It is to be determined which of 14 crystals that contain lead reaches a bulk modulus of 20.22 GPa, with a tolerance of 4.00 GPa. The calculations are run one candidate at a time in UPET, with PET-MAD-S 1.6.

For reference, volume per atom is listed below for all candidates, taken from calculations made earlier.

```
candidate	volume per atom (Å³)
LiPbBr3 (cubic perovskite)	40.952
Ge2Pb2TeSe3 (Cm)	29.625
SnPb5TeSe5 (P3m1)	30.164
Cs2CdPbH6 (Fm-3m)	17.400
Si3Ge4Pb (R3m)	23.757
Au2Pb (cubic Laves)	21.835
Pb5Te2S3 (R-3m)	29.937
CdPb2Se3 (P-3m1)	27.192
GeSn2Pb (P-4m2)	33.634
OsPb (P2_13)	18.940
Ca2AgPb (Amm2)	28.925
HgSnPb2Te4 (P4/mmm)	33.008
PbZrO3 (cubic perovskite)	14.364
Ru4SiPb3 (R3)	17.764
```

Among crystals that contain lead, a larger volume per atom has mostly been found together with a lower bulk modulus in earlier results. The choice of the next candidate was guided by this.

First, Cs2CdPbH6 is tried, giving 30.00 GPa. With the result above the target, OsPb is calculated next, as its volume per atom of 18.940 Å³ is larger. This yields 131.72 GPa. The result for OsPb moved away from the target, against the rule of thumb, so the volume per atom is not all that counts. The search is continued. Since the value is too high, a larger volume per atom is looked for. LiPbBr3 (40.952 Å³) is chosen and gives 20.06 GPa. With this, the sought crystal is found, and no further candidates were calculated.